Here is how I found the biaxial strain in the (001) plane at which VCuSeS (Pmm2) has a strain normal to the plane of 0.8 %, to within 0.2 %. All runs were done with LDA in CP2K. The settings open to us are -1, -0.5, +0.5 and +1 %, and no other values can be run.

I started at −1 % and got 1.5 %.

The value so far was too high, and since a crystal that is stretched in a plane usually gets thinner across it, the next setting had to lie on the side that corrects this. I chose −0.5 %, which gave 0.8 %.

Since this lies within the tolerance, the search was complete after two runs.